The question considered here is at which pressure the Fermi velocity of Be2PtRu (P4/mmm) reaches 4.99 ×10⁵ m/s, to within 0.01 ×10⁵ m/s. It is answered by calculations with PBEsol in VASP. Only the settings 0, 2, 4, 6 and 8 GPa are accessible to calculation.

At 0 GPa, the starting point, the result is 4.94 ×10⁵ m/s.
The next run uses 2 GPa and gives 4.99 ×10⁵ m/s. It was chosen because the first run, at a setting at one end of the range, had given a value that was too low, which left only settings on one side.
This result agrees with the target of 4.99 ×10⁵ m/s within the tolerance, and the search ends after two runs.